**A wanted maximum instantaneous d-shell moment among crystals of space group I4/mmm: search notes**

I look among 9 crystals of space group I4/mmm for one with a maximum instantaneous d-shell moment of 1.565 μB, to within 0.100 μB. Each candidate is calculated in turn with PBEsol+DMFT in w2dynamics 1.1.5 on the bands of Quantum ESPRESSO 7.5. Before these calculations I had relaxed all crystal structures with r2SCAN. DMFT describes the paramagnet at 600 K.

I collect the maximum lasting d-shell moment of each candidate from earlier calculations in the table below.

| candidate | max. lasting moment of a d shell (μB) |
|---|---|
| MnCo5Ni2 | 3.2 |
| Nb2V | 0.5 |
| Zn2Ni5Cu | 0.3 |
| BaNi2As2 | 0.1 |
| FeCo4Ni4 | 2.2 |
| Al2FeNi5 | 2.2 |
| Pd2W | 0.0 |
| VAg8 | 3.5 |
| Nb2W | 0.1 |

I go by a trend from earlier results for crystals of space group I4/mmm: the ones with a larger maximum lasting d-shell moment mostly also have a larger maximum instantaneous d-shell moment.

1. The first crystal I calculate is MnCo5Ni2, with a maximum instantaneous d-shell moment of 3.442 μB.
2. Since the value is too high, I pick Nb2V, whose maximum lasting d-shell moment is smaller at 0.5 μB. Result: 1.916 μB.
3. Too high. I switch to a smaller maximum lasting d-shell moment, choosing Pd2W at 0.0 μB: 0.827 μB.
4. Linear estimate: a maximum lasting d-shell moment of about 0.3 μB. Among the remaining crystals Zn2Ni5Cu comes closest at 0.3 μB. It gives 0.999 μB.

Stopping the search. The rule I followed, together with the results so far, points to a maximum lasting d-shell moment between 0.3 μB and 0.5 μB for the crystal I am after. I have no untried candidate in that window. Of everything I computed, Nb2V came closest, at 1.916 μB.